Problem: which of 10 crystals of space group P3m1 has a minimum direct gap of 2.960 eV, within 0.080 eV? We calculate the minimum direct gap one candidate at a time, with LDA in SIESTA 5.4.2. The geometries used here come from an earlier relaxation with PBEsol.

The mean atomic mass of each candidate is already known. It is listed below.

```
candidate   mean atomic mass (u)
GaInP2                        62
Y3GaN4                        49
Si4GeC5                       25
AlInB2N4                      27
Zn3Cd3SeS5                    64
ScAlB2N4                      19
InAlN2                        42
GaIn2P3                       65
TiSi4C5                       22
YAlN2                         36
```

For crystals of space group P3m1, earlier results link the mean atomic mass to the minimum direct gap. A higher mean atomic mass mostly comes with a smaller minimum direct gap. The search follows this trend.

Step 1: calculate YAlN2. The result is 2.490 eV. That value is too low. A lower mean atomic mass should help, so we try Si4GeC5 (25 u). The result is 2.988 eV. The result agrees with the target 2.960 eV within the tolerance. The search ends with this crystal after two runs.